At which strain along [001] under uniaxial stress does the density of ZnPt3 (Cu3Au type) reach 17.77 g/cm³, within 0.01 g/cm³? Calculations with MACE-MPA-0 in MACE should answer this. Calculations can be done at 0, +1, +2 and +3 % and at no other setting.

Run one is at 0 % and yields 17.84 g/cm³. The value so far is too high. Since stretching a crystal usually lowers its density, the next setting to try is +1 %. It gives 17.81 g/cm³. A straight line through the last two runs reaches the target at about +2.3 %. The nearest available setting is +2 %, which gives 17.77 g/cm³. This meets the target, and we stop.